The question was which of 13 crystals that contain tantalum had a mean nearest-neighbour distance of 2.5996 Å, within 0.0300 Å. It was answered by PBE calculations in VASP, one candidate after another.

Known values of mean atomic mass for the candidates are listed below.

| candidate | structure | mean atomic mass (u) |
|---|---|---|
| TaNb3C4 | R-3m | 63.5 |
| TaNbAsP | Pmn2_1 | 94.9 |
| ZrTaNbS6 | P3m1 | 61.9 |
| TaNbAl2O8 | I-4 | 38.0 |
| TaW2Si5Ge | Cm | 84.6 |
| TaW3 | Fm-3m | 183.1 |
| TaInO4 | Cmcm | 60.0 |
| TaVC2 | P4/mmm | 64.0 |
| Ta4WMoC6 | P3m1 | 89.6 |
| CaHfTa2O8 | P2 | 59.0 |
| TaNb3Co12 | P4/mmm | 72.9 |
| Ta2C | P-31m | 124.6 |
| Ta4Ge3 | C2/m | 134.5 |

Among crystals that contain tantalum, a higher mean atomic mass mostly went with a larger mean nearest-neighbour distance in earlier results, and the search made use of this. The first calculation, for TaNb3Co12, gave a mean nearest-neighbour distance of 2.5658 Å. The value fell short of the target, so the search moved to a higher mean atomic mass, taking Ta4WMoC6 (89.6 u). It gave 2.2161 Å. For Ta4WMoC6, the value moved the wrong way despite the rule of thumb, which showed that the mean atomic mass was not the only factor. The search was continued. To raise the value, a higher mean atomic mass was needed. Ta4Ge3, with a mean atomic mass of 134.5 u, came next and gave 2.6205 Å. With this, the crystal matching 2.5996 Å had been found, after three runs.